Which of these 13 crystals of three elements has a formation energy of -0.4039 eV/atom, within 0.1000 eV/atom? We calculate the formation energy one candidate at a time with PBEsol in VASP. This table gives the known mean atomic mass for every candidate.

\begin{tabular}{lr}
\hline
candidate & mean atomic mass (u) \\
\hline
InCuAu2 (Pmmm) & 143 \\
Ta4CN2 (I-4m2) & 109 \\
Fe2Co3Pt3 (P4mm) & 109 \\
Au8Sb3As (P4mm) & 168 \\
BaMn2Si2 (I4/mmm) & 61 \\
Ru4Si3Pb (R3) & 87 \\
Fe2CoNi (I4/mmm) & 57 \\
LaFe2P2 (I4/mmm) & 63 \\
TiVN2 (P4/mmm) & 32 \\
Co3PtRh (R3m) & 95 \\
Sr2Br2O (Cmmm) & 70 \\
Na2Li3F5 (I4/mmm) & 16 \\
Ba4ClF7 (Pm) & 60 \\
\hline
\end{tabular}

Earlier results for crystals of three elements show that those with a higher mean atomic mass mostly have a higher formation energy. We use this to choose the next candidate.

1. We start with Co3PtRh: 0.0748 eV/atom.
2. That is too high, so the next pick has a lower mean atomic mass: Ru4Si3Pb, at 87 u. It gives -0.2562 eV/atom.
3. Since that is too high, we choose Sr2Br2O, with a lower mean atomic mass of 70 u, and obtain -2.3690 eV/atom.

After three runs, the picture is this: the rule points to a mean atomic mass somewhere from 70 u to 87 u, and we have no untried candidate inside that range. The nearest result came from Ru4Si3Pb, with -0.2562 eV/atom.